This section shows how the biaxial strain in the (010) plane needed for a mean nearest-neighbour distance of 2.798 Å in Sn2Te3S (Cm) can be found by calculation. We accept a deviation of 0.002 Å and use r2SCAN+D3(BJ) in VASP. The calculations can be carried out only at the following settings: -3, -1.5, 0, +1.5 and +3 %.

At 0 %, the calculated value is 2.787 Å. The current value is too low. From physics we expect the following: stretching a crystal usually moves its atoms apart. Following this, we continue with +1.5 % and obtain 2.797 Å. This is within the tolerance of the target, so the search ends here after two runs.